I want to find the strain along [001] under uniaxial stress at which the volume per atom of FeNiPt2 (Pmmm) reaches 12.690 Å³, within 0.005 Å³, using EAM calculations in LAMMPS. For this, I am restricted to runs at -2.4, -1.2, 0, +1.2 and +2.4 %.

The first run, at +1.2 %, gives 12.742 Å³. Result is too high. From physics, stretching a crystal usually gives it more volume. Next I ran -1.2 %, and it gave 12.690 Å³. This is within tolerance, so the search ends after two runs.